# Searching crystals that contain aluminium for a target band gap

This search asks which of 10 crystals that contain aluminium reaches a band gap of 1.08 eV, within 0.06 eV. The band gap is computed for a single candidate at each step, with HSE03 in VASP 6.6.1. The crystal structures were relaxed beforehand with PBE. For every candidate, the mean atomic mass is already known and listed here.

| candidate | structure | mean atomic mass (u) |
|---|---|---|
| YScAl2N4 | Pmm2 | 30 |
| Al2AsP | P3m1 | 40 |
| Al3In2Bi5 | R3m | 136 |
| InAlN2 | Pmn2_1 | 42 |
| AlGaInAs3 | P3m1 | 73 |
| AlAs | wurtzite | 51 |
| AlBSbAs | R3m | 59 |
| Al3InAs4 | P-43m | 62 |
| YAl4BN6 | P3m1 | 24 |
| Al3SbP2 | Cc | 44 |

Earlier results give us a hint for crystals that contain aluminium. Those whose mean atomic mass is higher mostly have a band gap that is smaller, so we pick candidates with that in mind.

We start with Al2AsP, whose band gap comes out as 2.23 eV.

Since the result is above the target, we pick a crystal with a higher mean atomic mass, namely AlGaInAs3 (73 u). It gives 0.62 eV.

A straight line through the last two results puts the target at a mean atomic mass of about 64 u. Of the crystals left, Al3InAs4 comes nearest, at 62 u, and gives 1.78 eV.

After three runs, the search ends without a match. Judging by the results so far and the rule that guided the search, the crystal we want should have a mean atomic mass between 62 u and 73 u, but none of the untried candidates falls in that range. The closest result came from AlGaInAs3, at 0.62 eV.